To find which of 10 crystals that contain rubidium has a formation energy of −1.59 eV/atom within 0.10 eV/atom, calculations with r2SCAN in GPAW 26.7.0 were carried out candidate by candidate. The candidates are listed below together with their known mean atomic mass.

\begin{tabular}{lrr}
\hline
candidate & structure & mean atomic mass (u) \\
\hline
RbAuCl3 & C2/m & 78 \\
CsRbMgSe2 & P-4m2 & 80 \\
CsRb3Au7Sn2 & R3m & 154 \\
RbAlF4 & Pmmn & 31 \\
Rb2PtSi2 & P-3m1 & 84 \\
RbLaV2O6 & Fm-3m & 42 \\
CsRbPdBr5Cl & Imm2 & 84 \\
Rb2KAsCl6 & Fm-3m & 50 \\
CsRbCd2Br6 & Fm-3m & 92 \\
Rb2NaScF6 & Fm-3m & 35 \\
\hline
\end{tabular}

The selection was guided by earlier results for crystals that contain rubidium, in which a higher mean atomic mass is mostly accompanied by a higher formation energy. The first candidate is CsRbPdBr5Cl, whose formation energy was calculated as −1.32 eV/atom. As the value exceeded the target, RbAuCl3, whose mean atomic mass is lower at 78 u, was calculated next and gave −1.21 eV/atom. For RbAuCl3, the value departed from the target, showing that the mean atomic mass is not all that matters. The search went on. A crystal with a lower mean atomic mass was needed after this high value, and Rb2KAsCl6, at 50 u, was calculated, giving −1.66 eV/atom. The result matches the target of −1.59 eV/atom, and the search among the crystals was ended.